At which share of Zr replaced by Nb does the mean nearest-neighbour distance of Zr3Mn8Al (P3m1) come to 2.4894 Å, within 0.0020 Å? This is determined below with SevenNet-0 in SevenNet 0.13.0. The settings considered here are restricted to 0, 33.3, 66.7 and 100 %.

Starting at 0 %, the calculation gives 2.5317 Å. The first calculation used the setting at one end of the range and gave a value above the target. The search was accordingly restricted to the remaining side, where 33.3 % yielded 2.5065 Å. From a straight line through the two most recent results, the target is expected at about 56 %. The run is made at 66.7 %, the nearest available setting, and gives 2.5052 Å. Since the target was approached but not reached, the setting is moved further, to 100 %, resulting in 2.4900 Å. The search ends at 100 %, which gives 2.4900 Å and satisfies the target, after four runs.